Using MACE-MPA-0 in MACE, we search for the pressure that gives Ba3ZnP2O (P4/mmm) a lattice parameter a of 4.499 Å, within 0.010 Å. Calculations were possible only at 0, 1.5, 3 and 4.5 GPa.

Our first run is at 0 GPa, and it comes out at 4.572 Å. The value so far is too high. Since pressure usually shortens the lattice parameters, the next setting should lie on the side that corrects this, so we try 3 GPa, which gives 4.430 Å. A linear estimate from the last two runs puts the target near 1.5 GPa, so we run at 1.5 GPa, the closest setting available, and get 4.494 Å. Since the result now agrees with the target within the tolerance, no further runs are needed.